### Step by step: screening crystals that contain cadmium for their formation energy

The task is to pick, from 10 crystals that contain cadmium, the one whose formation energy is -0.22 eV/atom within 0.05 eV/atom. We work through the candidates one by one, using r2SCAN in the unnamed code. The table below gives the mean atomic mass of each candidate, which we know beforehand.

```
candidate,mean atomic mass (u)
Mg2ZnCdO4 (P3m1),36.30
Cd2SiSnP4 (I-4),61.94
CdHgO2 (P4/nmm),86.25
Mg3CdGe2 (Pn-3m),55.10
Sr2MgCd3Bi2Sb2 (Cm),119.83
CdSO4 (Cmcm),34.74
Zn2CdO3 (Cmc2_1),48.53
MgCd3Ge2 (Pn-3m),84.47
CdCoO2 (P4/nmm),50.84
Cd2BiSbO6 (R3),65.16
```

For crystals that contain cadmium, earlier results suggest that a higher mean atomic mass usually goes with a higher formation energy. This helps us decide which candidate to try.

To begin, we take CdCoO2, which gives -1.03 eV/atom. Too low. The next candidate should have a higher mean atomic mass, so we take MgCd3Ge2, at 84.47 u, and get -0.02 eV/atom. To bring the value down toward the target, we try Cd2SiSnP4, with a lower mean atomic mass of 61.94 u. The result is -0.23 eV/atom. This is within the tolerance of the target, so this crystal is the one we were looking for.